Among 10 crystals that contain cadmium, we seek a band gap of 0.62 eV, allowing a deviation of 0.04 eV. Calculations with vdW-DF-cx in VASP proceed one candidate at a time. Earlier calculations give the volume per atom of each candidate, as the following table lists.

```
candidate    structure  volume per atom (Å³)
CdPbS2          P4/mmm                 23.04
CdS                R3m                 25.09
Cd2SeS            R-3m                 21.28
Cd2PbP2          P-4m2                 22.86
HgCdSe2          P-4m2                 29.01
CdO          rock salt                 13.10
CdSe       zinc blende                 28.58
CdTe               R3m                 34.61
CdI2              R-3m                 35.55
CdS           wurtzite                 25.14
```

Within crystals that contain cadmium, a crystal with a larger volume per atom mostly also has a larger band gap, according to earlier results. The choice of the next candidate rests on this.

For CdI2, our first candidate, the calculation yields 1.96 eV. Too high a value calls for a smaller volume per atom. With 22.86 Å³, Cd2PbP2 fits, and its calculation yields 0.00 eV. The last two results, joined by a straight line, point to a volume per atom of about 26.87 Å³. Of the candidates left, CdSe (28.58 Å³) comes closest, and its calculation returns 0.47 eV. A straight line through the last two results puts the target at a volume per atom of about 30.41 Å³. Among the remaining candidates, HgCdSe2 comes nearest (29.01 Å³), and it gives 0.00 eV. The rule of thumb fails for HgCdSe2, whose result lies further from the target. The volume per atom therefore does not determine everything, and we carry on. Since the result falls short of the target, the next candidate has a larger volume per atom. We take CdTe (34.61 Å³) and find 0.64 eV. This is the crystal the search looks for, and the search ends after five runs.